Using r2SCAN in VASP, I searched for the pressure at which the calculated volume per atom of LaHfNO2 (Pmma) equals 13.50 Å³ to within 0.03 Å³. Calculations can be carried out only at the following settings: 0, 2.5, 5 and 7.5 GPa.

I started the search at 0 GPa, which gave 14.00 Å³. Given that pressure lowers the volume per atom, and that the value so far was too high, the appropriate next setting was 5 GPa. At this setting I found 13.65 Å³. The last two runs, joined by a straight line, point to about 7.1 GPa. At 7.5 GPa, the closest available setting, I obtained 13.49 Å³. This lies within the tolerance around the target of 13.50 Å³, so I ended the search after three runs.